The question addressed by these PBE+D3(BJ) calculations in VASP is at which biaxial strain in the (001) plane the band gap of HgI2 (P4_2/nmc) equals 0.97 eV, within a tolerance of 0.01 eV. Only the settings -2.4, -1.2, 0, +1.2 and +2.4 % were available for the runs.

At −1.2 %, the first calculation gives a value of 1.09 eV. The first value lies above the target, but with only one point the direction is unclear. A second run at −2.4 % gives 1.11 eV. The result moved away from the target, and the search turns to 0 %, on the opposite side, which yields 1.06 eV. The direction was correct, but the step fell short. Continuing to +2.4 % gives 0.98 eV. This meets the target of 0.97 eV within the tolerance, so the search stops after four runs.

The table below lists all runs described above, in the order in which they were made.

| strain (%) | band gap (eV) |
|---|---|
| −1.2 | 1.09 |
| −2.4 | 1.11 |
| 0 | 1.06 |
| 2.4 | 0.98 |